Si (diamond) and the share of Si replaced by Ge needed for a target shear modulus

This search asks which share of Si replaced by Ge gives Si (diamond) a shear modulus of 63.8 GPa, to within 0.7 GPa. Each step is an r2SCAN+rVV10 calculation in VASP. We can compute the crystal only at 0, 25, 50, 75 and 100 %.

A first calculation at 0 % yields 68.7 GPa. The search starts at an extreme setting, and the value there is too high. That leaves only one direction to go. Setting 25 % comes next and yields 66.0 GPa. A straight line through the last two runs reaches the target at about 45 %. The nearest available setting is 50 %, and it gives 63.5 GPa. This result lies close enough to the target of 63.8 GPa, and the search ends after three runs.

The table that follows brings the runs together in the order in which we performed them.

| share replaced (%) | shear modulus (GPa) |
|---|---|
| 0 | 68.7 |
| 25 | 66.0 |
| 50 | 63.5 |